TiPtMo2S8 (P3m1): determination of the biaxial strain in the (0001) plane required for a specified mean nearest-neighbour distance

This memo sets out a search for the biaxial strain in the (0001) plane giving TiPtMo2S8 (P3m1) a mean nearest-neighbour distance of 2.420 Å within 0.001 Å, using PBE+D3(BJ) calculations in VASP 6.6.1. The settings that can be calculated are -2, -1, 0, +1 and +2 %. Values in between cannot be run.

Starting at 0 %, the value obtained is 2.407 Å. Because stretching a crystal usually moves its atoms apart, a value that is too low points towards +1 %. That setting is run next and yields 2.413 Å.

Drawing a straight line through the two most recent results puts the target near +2.2 %. At +2 %, the closest available setting, the result is 2.420 Å. The result is within tolerance of the target of 2.420 Å, and the search closes here.